**Searching crystals that contain titanium for a wanted density**

Task: among 13 crystals that contain titanium, find one with a density of 6.266 g/cm³, within 0.100 g/cm³. Each candidate is calculated separately with PBEsol in VASP 6.6.1. Below, the known mean atomic mass of each candidate is listed:

<table>
<tr><th>candidate</th><th>structure</th><th>mean atomic mass (u)</th></tr>
<tr><td>MgTiB2O6</td><td>R-3</td><td>19</td></tr>
<tr><td>Ti3SnO8</td><td>R-3</td><td>33</td></tr>
<tr><td>Zr2TiTaSi8</td><td>C222</td><td>53</td></tr>
<tr><td>ZrHfTi2Se8</td><td>Pm</td><td>83</td></tr>
<tr><td>TiZnO3</td><td>R3c</td><td>32</td></tr>
<tr><td>BaSrTiSnO6</td><td>P4mm</td><td>49</td></tr>
<tr><td>Ti3WSi2Ge2</td><td>Pmm2</td><td>66</td></tr>
<tr><td>ScTiInSiO7</td><td>P1</td><td>32</td></tr>
<tr><td>Ti3Sn</td><td>Cmcm</td><td>66</td></tr>
<tr><td>Ba3Ti2SnO9</td><td>Amm2</td><td>51</td></tr>
<tr><td>TiMoH</td><td>Amm2</td><td>48</td></tr>
<tr><td>Ti3NbSi3Ge</td><td>Pm</td><td>49</td></tr>
<tr><td>CdTiO3</td><td>cubic perovskite</td><td>42</td></tr>
</table>

The choice is guided by earlier results for crystals that contain titanium, where a higher density is mostly found together with a higher mean atomic mass. The first candidate is Zr2TiTaSi8, with a density of 5.823 g/cm³. With the value below the target, Ti3Sn is chosen for its higher mean atomic mass of 66 u. It yields 6.294 g/cm³. Since the result lies within the tolerance, the search is over and this crystal is the one sought.